This section reports on a search among 11 crystals that contain lead for one with a formation energy of -2.3426 eV/atom, with a tolerance of 0.0900 eV/atom. Each candidate is calculated in turn with PBEsol in ABINIT.

The volume per atom of each candidate is known from earlier calculations and is listed below.

| candidate | structure | volume per atom (Å³) |
|---|---|---|
| ZrAl2PbO6 | P4/mmm | 10.11 |
| HgPb2Te3 | P-3m1 | 31.22 |
| ZnPbSeS | Pmm2 | 27.63 |
| TiSnPb2O6 | R3m | 12.97 |
| BeSn2PbAs4 | I-4 | 26.95 |
| ZrHfPb2O6 | I4mm | 14.21 |
| NaPbI3 | cubic perovskite | 47.82 |
| K2GePbO4 | C2 | 17.53 |
| Sn4PbSe5 | I4/mmm | 26.68 |
| HfTiPb2O6 | Imm2 | 13.09 |
| HfSnPb2O6 | I4mm | 13.87 |

The choice among the candidates draws on earlier results for crystals that contain lead, in which those with a larger volume per atom mostly also have a higher formation energy.

The first candidate is K2GePbO4, whose formation energy comes out as -1.5789 eV/atom. The last result is too high, so a crystal with a smaller volume per atom was taken next: TiSnPb2O6, with a volume per atom of 12.97 Å³. It gave -1.8992 eV/atom. Because the result is too high, a candidate with a smaller volume per atom followed, namely ZrAl2PbO6 with 10.11 Å³. The calculated value is -2.5963 eV/atom. The search is complete, and it has not produced a match. Taking the results to date and the guiding rule into account, the volume per atom of the wanted crystal should be between 10.11 Å³ and 12.97 Å³. The untried candidates do not include any with a value in that interval. The closest result obtained was -2.5963 eV/atom, for ZrAl2PbO6.